Find, with r2SCAN in VASP, the pressure that gives AlGa7N8 (Cm) a change in volume per atom of −1.02 % within 0.10 %. Runs are possible only at 2, 4, 6 and 8 GPa.

A first run at 6 GPa yields −2.81 %. The value falls short of the target. A second run at 4 GPa, to find the direction, gives −1.92 %. A linear estimate puts the target at about 2.0 GPa, so 2 GPa is next and gives −0.98 %. The target of −1.02 % is met within the tolerance, and the search stops here.

The table lists every run above in order of execution.

| pressure (GPa) | change in volume (%) |
|---|---|
| 6 | −2.81 |
| 4 | −1.92 |
| 2 | −0.98 |